This search looks for the biaxial strain in the (0001) plane at which the density of PbSbAsO6 (P312) equals 6.57 g/cm³, to within 0.02 g/cm³. All runs are done with PBEsol in GPAW 26.7.0. The search is limited to the settings -2.4, -1.2, 0, +1.2 and +2.4 %, since runs are possible there and nowhere else.

The first run, at -1.2 %, gives 6.82 g/cm³. So far the result is too high. It is known that stretching a crystal usually lowers its density. This points to 0 % as the next setting, which gives 6.74 g/cm³.

Drawing a straight line through the last two results puts the target near +2.5 %. The next run is at +2.4 %, the nearest setting available, and gives 6.58 g/cm³. At +2.4 % the 6.57 g/cm³ target is reached, with 6.58 g/cm³. That took three runs.